**Finding the right pressure for a target lattice parameter b of InAuO (Cmme)**

At what pressure is the lattice parameter b of InAuO (Cmme) equal to 8.632 Å, within 0.008 Å? We settle this with PBE calculations in the unnamed code. In this set of calculations, runs are possible at 0, 1.5, 3 and 6 GPa and nowhere in between.

Our first calculation is at 0 GPa, and it gives 8.476 Å. We started at the edge of the range and landed too low. From here the search can only go one way, so we try 1.5 GPa. This gives 8.493 Å.

That step went the right way but not far enough, so we go further, to 3 GPa. It gives 8.553 Å. The last two runs, joined by a straight line, point to roughly 5.0 GPa. We take 6 GPa, the nearest option, which gives 8.630 Å. This lands close enough to 8.632 Å, and we stop.

The table below lists all the runs described above, in the order they were made.

| pressure (GPa) | b (Å) |
|---|---|
| 0 | 8.476 |
| 1.5 | 8.493 |
| 3 | 8.553 |
| 6 | 8.630 |